## Search over pressure for a given volume per atom in ZrTi3O8 (P2)

PBEsol calculations in the unnamed code are used to find at which pressure the volume per atom of ZrTi3O8 (P2) equals 10.435 Å³, within 0.060 Å³. Calculations can be carried out only at the following settings: 0, 5, 10 and 15 GPa.

A first run at 0 GPa yields 10.665 Å³. Because pressure lowers the volume per atom, a value that is too high indicates which side to search next. The choice is 10 GPa, giving 10.075 Å³. Next, a linear estimate through the last two runs gives about 3.9 GPa, so the run is made at 5 GPa, the nearest available. It gives 10.399 Å³. The search is complete, since this value is within the tolerance.